This search asks which of 11 films with (11-20) faces has a surface energy of 0.818 J/m² to within 0.090 J/m². Candidates are calculated one by one with PET-OMAD-S, using UPET. The table below lists the mean nearest-neighbour distance of each candidate, taken from earlier calculations.

```
candidate         crystal structure    film  mean nearest-neighbour distance (Å)
MgSe(11-20)                wurtzite   8.4 Å                               2.5166
RuMo(11-20)                 WC type   4.2 Å                               2.5217
Al2SbAs(11-20)                  R3m   4.2 Å                               2.4684
In5Sb2P3(11-20)                 R3m   6.5 Å                               2.6194
Y2ScAlN4(11-20)                 R3m   8.2 Å                               2.1309
AgSbTe2(11-20)                 R-3m   6.5 Å                               2.8695
Al2GaInP4(11-20)                R3m   7.9 Å                               2.3580
MgCN2(11-20)               P6_3/mmc   8.1 Å                               1.4492
In2CN(11-20)                   R-3m  10.0 Å                               2.2879
ScNbC2(11-20)                  R-3m   7.9 Å                               2.1464
GaAl3As4(11-20)               P-3m1   5.6 Å                               2.4442
```

Among films with (11-20) faces, a larger mean nearest-neighbour distance has in earlier results mostly gone with a lower surface energy, and we use this to pick the next candidate.

Our first choice is In5Sb2P3(11-20), with a result of 0.528 J/m². That falls short. A crystal with a smaller mean nearest-neighbour distance is next, namely MgSe(11-20) at 2.5166 Å, giving 0.443 J/m². The result for MgSe(11-20) moved away from the target, against the rule of thumb. So the mean nearest-neighbour distance is not all that counts. We continue the search. We need a higher value, so we choose Al2GaInP4(11-20) with its smaller mean nearest-neighbour distance of 2.3580 Å. It gives 0.853 J/m². This is the crystal we were after, which ends the search after three runs.